One candidate at a time, PET-OMAD-S calculations in UPET 0.3.1 are used to find which of 11 crystals of space group C2/m reaches a transverse speed of sound of 2.66 km/s, to within 0.10 km/s. The mean atomic mass, already known, is listed for each candidate:

```
candidate   mean atomic mass (u)
Sc4AlN5                     27.7
Y2Ge2O7                     39.6
Sc4GaN5                     32.0
Sc4GaInN6                   37.4
NbReSi4                     65.2
Na3ScIn2S6                  44.7
WMo6                       108.5
TaSb2                      141.5
Ti6C5                       31.6
TaNbW2                     160.4
Sc4InN5                     36.5
```

The selection was guided by earlier results for crystals of space group C2/m, according to which those with a higher mean atomic mass mostly have a lower transverse speed of sound. Y2Ge2O7 is calculated first: 3.12 km/s. This is too high, so a crystal with a higher mean atomic mass is taken next: NbReSi4, with 65.2 u. It gives 4.24 km/s. NbReSi4 does not follow the rule of thumb: its result moved away from the target. Factors besides the mean atomic mass matter. Search continued. Since the result is too high, WMo6 follows, its mean atomic mass being higher at 108.5 u. It gives 2.87 km/s. Since the result is too high, TaSb2 follows, its mean atomic mass being higher at 141.5 u. It gives 2.61 km/s. This crystal is the one sought, and the search ends here.